## Adjusting biaxial strain in the (001) plane to reach a target volume per atom for Zr5HfTi4Si6 (Amm2)

The task is to find the biaxial strain in the (001) plane at which Zr5HfTi4Si6 (Amm2) has a volume per atom of 17.59 Å³, to within 0.05 Å³. I use PBE in GPAW for the runs. The workflow only runs at a fixed set of settings, so I can choose among 0, +1, +2 and +3 % and no other values.

Starting at +3 %, I get 18.26 Å³. So far the result has been too high. Stretching a crystal usually gives it more volume, which is why I chose +2 % for the next run. The result was 18.00 Å³. From the last two runs, a linear estimate gives roughly +0.4 %. I use 0 %, as close as the settings allow, and get 17.48 Å³. Since the target falls between the values at 0 % and +2 %, I try +1 % next and get 17.74 Å³. No setting meets the target. Settings 0 % and +1 % are neighbours, and 17.59 Å³ falls between their results, yet both miss by more than the tolerance. I report 0 % as the closest, at 17.48 Å³, and note that linear interpolation puts the target near +0.4 %.